We ask at which biaxial strain in the (001) plane the volume per atom of PdPt3Mo2 (Pmm2) reaches 14.977 Å³, within 0.030 Å³, and answer with PBEsol calculations in VASP. We restrict the search to -1, 0, +1 and +2 %, since these are the only settings at which a run is possible.

A first calculation at 0 % gives 14.773 Å³.

The value so far is too low. Since stretching a crystal usually gives it more volume, we move to +2 %, which gives 15.182 Å³.

A straight line through the last two runs reaches the target at about +1.0 %. The nearest available setting is +1 %, which gives 14.974 Å³.

This is within the tolerance, so the search stops here.